At which biaxial strain in its plane does the mean nearest-neighbour distance of Hf3SnSe2S6 (single layer) come to 2.5846 Å, within 0.0010 Å? This was determined from PBEsol calculations in Quantum ESPRESSO 7.5. The available settings are limited to 0, +0.75, +1.5 and +3 %.

At 0 %, a value of 2.5641 Å is obtained. The value so far is too low. Since stretching a crystal usually moves its atoms apart, the next run uses +0.75 %, which gives 2.5695 Å. A linear estimate from the last two runs puts the target at about +2.85 %. The closest setting available, +3 %, was used and gives 2.5851 Å. The result is close enough to the target of 2.5846 Å, and three runs were needed in total.